The question here is which of 12 sheets that contain selenium has an electron affinity of 4.424 eV, to within 0.060 eV. I calculated the electron affinity of the candidates one after another with HSE06, using VASP. Before these calculations, I had relaxed all structures with PBE+D3(BJ).

Earlier calculations provide the band gap for each of the candidates. These values are collected in the table below.

| candidate | form | band gap (eV) |
|---|---|---|
| Bi4Te3Se3 | 2 layers | 0.89 |
| MnBi2Te2Se2 | 2 layers | 1.41 |
| Bi4Te5Se | single layer | 1.39 |
| GaSe | 2 layers | 2.37 |
| InSe | turned 180°, Se over a hollow | 1.71 |
| Sb4Se3S3 | single layer | 1.07 |
| Al2SeS | single layer | 2.87 |
| ZrHf2Se6 | 2 layers | 1.00 |
| PtSe2 | parallel, Se over Pt | 1.25 |
| Hf2SeS3 | 2 layers | 1.52 |
| MgSbSe3 | single layer | 1.90 |
| MoTeSe | single layer | 1.85 |

Among sheets that contain selenium, a larger band gap has in earlier calculations mostly gone together with a smaller electron affinity, and I relied on this to choose the next candidate. My first calculation was for MnBi2Te2Se2, giving 4.242 eV. Since the result is below the target, the next candidate was PtSe2, with a smaller band gap of 1.25 eV. This gave 4.415 eV. With this result inside the tolerance, I identified this crystal as the one sought.